### The density of ZnS (zinc blende) as a function of share of Zn replaced by Cu

For ZnS (zinc blende) I wanted the share of Zn replaced by Cu at which the density reaches 4.46 g/cm³, within 0.03 g/cm³. I searched for it with PBEsol calculations in VASP. The available settings are 0, 25, 50, 75 and 100 %. No runs are possible between or beyond these values.

At 75 %, the first run gave 4.57 g/cm³. The result lies above the target, but one run says nothing about the direction, so I added a run at 100 %. That gave 4.71 g/cm³. The last two runs put the target at about 55 % on a straight line. At 50 %, the nearest available setting, I got 4.45 g/cm³. Since this lies within the tolerance, no further runs were needed. The search took three runs in total.